**Finding the share of In replaced by Ga that gives VInGeC (single layer) a chosen mean nearest-neighbour distance**

At which share of In replaced by Ga does VInGeC (single layer) reach a mean nearest-neighbour distance of 2.2826 Å, within 0.0040 Å? We answer this with r2SCAN calculations in VASP. Runs can only be done at 0, 33.3, 66.7 and 100 %.

First, at 100 %: 2.2385 Å. Starting from an extreme setting left just one direction open once the first value proved too low. Next in line is 33.3 %, which yields 2.2804 Å. This lies within the tolerance of the target, so the search ends after two runs.